# Selection of a crystal with a given minimum direct gap from films that contain nitrogen

Sought is a crystal among 12 films that contain nitrogen whose minimum direct gap is 1.490 eV (within 0.060 eV). Candidates are calculated one after the other with PBE, using VASP 6.6.1.

For reference, mean nearest-neighbour distance is listed below for all candidates, taken from calculations made earlier.

| candidate | crystal structure | film | mean nearest-neighbour distance (Å) |
|---|---|---|---|
| Ge3N4(0001) | – | 8 Å, N at the surface | 1.813 |
| In3SbAsN(11-20) | P3m1 | 8.3 Å | 2.447 |
| YSc2GaIn2N6(110) | – | 10 Å, Ga at the surface | 2.160 |
| MgAl2N2(11-20) | R-3m | 4.5 Å | 1.889 |
| Al5GaN6(10-10) | P31m | 4.7 Å | 1.837 |
| ScAlN2(110) | P4/mmm | 6.5 Å | 2.077 |
| Al3As2N(100) | I-4m2 | 9.4 Å | 2.172 |
| Zn3Si2GeN6(10-10) | P31m | 4.7 Å | 1.778 |
| MgSiN2(11-20) | R3m | 6.2 Å | 1.767 |
| Sc2InN3(10-10) | P-3m1 | 8.4 Å | 2.100 |
| GaAl3N4(11-20) | P3m1 | 4.7 Å | 1.843 |
| AlGaPN(11-20) | R3m | 5.3 Å | 1.989 |

The candidates were chosen with the help of a trend seen in earlier results for films that contain nitrogen: where the mean nearest-neighbour distance is larger, the minimum direct gap is mostly smaller.

1. YSc2GaIn2N6(110) is calculated first, and its minimum direct gap comes out as 0.455 eV.
2. With the result below the target, Ge3N4(0001) is calculated next, as its mean nearest-neighbour distance of 1.813 Å is smaller. This yields 0.685 eV.
3. Since the value is too low, a smaller mean nearest-neighbour distance is looked for. MgSiN2(11-20) (1.767 Å) is chosen and gives 1.663 eV.
4. Fitting a straight line to the last two results gives a mean nearest-neighbour distance of about 1.775 Å. So Zn3Si2GeN6(10-10) is next, at 1.778 Å. Its result is 0.985 eV.

Search outcome: no match. According to the guiding rule and the values computed so far, the wanted crystal should have a mean nearest-neighbour distance in the range 1.767 Å to 1.778 Å. No candidate left untested falls within this range. The closest value, 1.663 eV, was given by MgSiN2(11-20).